# A target mean nearest-neighbour distance among crystals of four elements

Target: a mean nearest-neighbour distance of 2.5380 Å, within 0.0300 Å, among 14 crystals of four elements. Candidates were calculated one by one with PBE+D3(BJ) in VASP.

Each candidate's mean atomic mass, already known, is given below.

```
candidate          mean atomic mass (u)
TaReW2S8 (Pmm2)                    82.6
GaInTeSe (P3m1)                    97.8
NbWTeS3 (P3m1)                     83.4
ZrPtP2I2 (Pm)                     100.3
HfPtSe2S2 (C2/m)                   99.3
NbPtTe2Se2 (P2/m)                 116.9
AgSbBr2F2 (P4mm)                   71.2
Sc4CCl4O (P2/m)                    35.0
Ti4TeSe3S4 (P3m1)                  57.0
Zn2HgBiP (P4mm)                   114.3
Ta2W2Se7S (P3m1)                  109.5
Ga2InBN4 (Cm)                      40.1
Lu2Bi2AsCl (P3m1)                 146.4
Ga3B3SbN5 (P3m1)                   36.1
```

The choice is guided by earlier results for crystals of four elements: in these, a higher mean atomic mass usually comes with a larger mean nearest-neighbour distance.

1. Starting with Ga2InBN4, we obtain 1.7774 Å.
2. The result is below the target, so we moved to NbPtTe2Se2, whose mean atomic mass is higher at 116.9 u. It gives 2.6151 Å.
3. The last two results, taken on a straight line, point to a mean atomic mass near 109.8 u. Next is Ta2W2Se7S, closest at 109.5 u. It gives 2.5434 Å.

So this is the one, and the search is complete after three runs.